**Tuning the lattice parameter a of In2AsP (Pmn2_1) by share of In replaced by Ga**

Calculations with r2SCAN in the unnamed plane-wave code determine the share of In replaced by Ga at which the lattice parameter a of In2AsP (Pmn2_1) comes to 4.2367 Å, within 0.0200 Å. The available settings are limited to 0, 25, 50, 75 and 100 %.

The run at 50 % comes first and gives 4.0640 Å.

The value is below the target. To find the direction, a second run is made at 0 %, giving 4.2393 Å.

The value is close enough to the target, so no further run is needed. The search took two runs.